Searching crystals of space group Fdd2 for a target transverse speed of sound

We screen 13 crystals of space group Fdd2 for a transverse speed of sound of 1.710 km/s, with a tolerance of 0.100 km/s. Each calculation uses PET-OMat-S in UPET and treats a single candidate.

Each candidate is listed with its known mean atomic mass.

<table>
<tr><th>candidate</th><th>mean atomic mass (u)</th></tr>
<tr><td>Al2O3</td><td>20.39</td></tr>
<tr><td>TiAlAs</td><td>49.92</td></tr>
<tr><td>Eu2AlPd2</td><td>108.75</td></tr>
<tr><td>MoSiGe</td><td>65.55</td></tr>
<tr><td>In2O3</td><td>55.53</td></tr>
<tr><td>WSiGe</td><td>94.85</td></tr>
<tr><td>TaNbN2</td><td>75.47</td></tr>
<tr><td>Nb3AsP2</td><td>69.26</td></tr>
<tr><td>Au2O3</td><td>88.39</td></tr>
<tr><td>Sr3As2</td><td>82.54</td></tr>
<tr><td>ZrHfN2</td><td>74.43</td></tr>
<tr><td>Ca2AlPd2</td><td>64.00</td></tr>
<tr><td>NbVN2</td><td>42.97</td></tr>
</table>

The choice of candidates follows a trend in earlier results for crystals of space group Fdd2. There, a higher mean atomic mass mostly comes with a lower transverse speed of sound.

ZrHfN2 is calculated first. The result is 3.698 km/s.

The value lies above the target, so we move to a higher mean atomic mass. Eu2AlPd2 has 108.75 u and gives 1.742 km/s.

This crystal is therefore the one sought, and the search ends.